Which of 14 crystals that contain selenium has an effective hole mass of 0.9 mₑ, to within 0.1 mₑ? To answer this, candidates are calculated one after another with PBE in CP2K 2026.2.

Earlier calculations provide the band gap for every candidate, as given in the following table.

| candidate | band gap (eV) |
|---|---|
| Zn6TeSe4S (P3m1) | 0.30 |
| CdPbTeSe (P3m1) | 0.68 |
| TiSnSe4 (I-4) | 0.53 |
| MgPb3Se4 (R-3m) | 0.38 |
| BaHgPbSe3 (P-6) | 0.89 |
| BaTiH2Se2 (Pmm2) | 0.66 |
| MnAl4HgSe8 (F-43m) | 0.62 |
| Sc2GeSe2S2 (Imm2) | 0.59 |
| K6NbPSe8 (R3) | 1.71 |
| K6NbVSe8 (R3) | 1.29 |
| MgPbSeS (R3m) | 0.77 |
| MnCd5Te4Se2 (Cm) | 0.43 |
| Mg5ZnSe6 (Cmmm) | 0.54 |
| AlAgSeS (Cc) | 1.41 |

The choice of candidates is guided by earlier results for crystals that contain selenium, in which a larger band gap mostly accompanies a larger effective hole mass.

For K6NbPSe8, the first candidate, the effective hole mass comes out as 1.3 mₑ.

This is too high, so a crystal with a smaller band gap is taken next. The choice is K6NbVSe8, with a band gap of 1.29 eV, and it gives 1.2 mₑ.

As the result exceeds the target, the next candidate should have a smaller band gap. BaHgPbSe3, at 0.89 eV, is chosen and yields 0.9 mₑ.

It is thus the crystal that was sought, and the search ends here.